It is to be found which of 15 crystals that contain gallium reaches a formation energy of -0.126 eV/atom to within 0.030 eV/atom. For this, PBEsol calculations in SIESTA are run on one candidate at a time.

Earlier calculations provide the volume per atom of every candidate, as shown below.

```
candidate	volume per atom (Å³)
GaCuTeS (Aem2)	22.7
GaIn5P6 (P3m1)	25.0
Ga2Ag2TeSe3 (Fmm2)	25.9
GaIn3Sb3As (Amm2)	32.0
Ga2In3As2P3 (Cm)	24.7
GaInSe3 (C2/m)	24.9
AlGa2InSe6 (R3)	22.5
AlGa2As3 (P-4m2)	23.1
AlGa4InN6 (P3m1)	12.0
Ga2PN (R3m)	15.8
LuGaO3 (Imm2)	11.2
Mg4GaSb (R-3m)	24.3
Ga4SbAs3 (Amm2)	24.7
Ga3InSb4 (Pmm2)	30.6
ScGaAg2S4 (I-42m)	22.4
```

Earlier results for crystals that contain gallium show that those with a larger volume per atom mostly have a higher formation energy. This trend is used to guide the choice of candidates.

1. A first calculation was made for GaIn5P6, giving -0.209 eV/atom.
2. Since the result was too low, Ga2Ag2TeSe3 was chosen next for its larger volume per atom of 25.9 Å³. A value of -0.284 eV/atom was obtained.
3. With Ga2Ag2TeSe3, the result moved in the wrong direction, contrary to the rule of thumb. The volume per atom alone is evidently not decisive, and the search was carried on. To bring the result up, a candidate with a larger volume per atom is needed. The next calculation is for Ga3InSb4, with a volume per atom of 30.6 Å³, and gives -0.103 eV/atom.

Since this crystal meets the target, it is taken as the result of the search, which required three runs.